Calculations with SevenNet-l3i5, performed in SevenNet, are used to locate the biaxial strain in the (0001) plane at which V2InC (P6_3/mmc) has a mean nearest-neighbour distance of 2.2751 Å, within 0.0010 Å. Within this study, a crystal can be computed at -3, -1.5, 0, +1.5 and +3 % only.

A first calculation at 0 % yields 2.2615 Å. It is well established that stretching a crystal usually moves its atoms apart. As the current result was too low, the setting +1.5 % was the sensible next choice, and it returned 2.2683 Å. A linear estimate from the two most recent results points to roughly +3.0 %. The closest setting that can be used is +3 %, and it yields 2.2753 Å. With this result inside the tolerance, the search is complete after three runs.